Our task is to find, among 12 crystals that contain germanium, a crystal whose density equals 3.429 g/cm³ within 0.200 g/cm³. Calculations with PBEsol in the unnamed plane-wave code are carried out for one candidate at a time. We have at our disposal the mean atomic mass of each candidate, listed in the table below.

| candidate | structure | mean atomic mass (u) |
|---|---|---|
| GeSnO4 | C2/m | 42.56 |
| V2Ge2SnC | I-4m2 | 62.98 |
| GeB | Iba2 | 41.72 |
| Pd3PtSi2Ge2 | Pm | 89.47 |
| Sc2Au2GeSn | P-4m2 | 112.53 |
| Sc4Au4Ge3Sn | P-43m | 108.69 |
| GeSn5N8 | Pm | 55.59 |
| Ge2Se3S | P1 | 69.04 |
| ZnAu2GeTe4 | I-4 | 130.29 |
| Li2ZnGeTe2Se2 | P1 | 70.63 |
| TiSi4GeN8 | Pm | 24.64 |
| Ni4SiGe3 | P2_1/m | 60.09 |

Among crystals that contain germanium, a higher mean atomic mass has mostly gone together with a higher density in earlier results. We use this tendency to choose among the candidates. The first calculation, for V2Ge2SnC, yields a density of 6.001 g/cm³. Too high a value calls for a lower mean atomic mass. The next candidate is TiSi4GeN8, at 24.64 u, and it yields 3.621 g/cm³. This crystal is therefore the one sought, and the search ends here.